Choosing the thickness of a film with (11-20) faces that gives Zn4SeS3 (P3m1) a wanted ionisation energy

For Zn4SeS3 (P3m1), where does the ionisation energy hit 6.22 eV, to within 0.01 eV, as we vary the thickness of a film with (11-20) faces? We find out with PBEsol in the unnamed plane-wave code. Keep in mind, though, that runs are possible at 3.8, 5.7, 7.7 and 9.6 Å and nowhere in between.

The first run is at 5.7 Å, and it comes out at 6.13 eV. We're too low, and we need a second point to see the trend, so we run at 9.6 Å. The result is 5.93 eV.

The last step moved us away from the target, so the next run is at 3.8 Å, on the other side. It gives 6.21 eV. So we have hit the target of 6.22 eV within the tolerance, and it took three runs in total.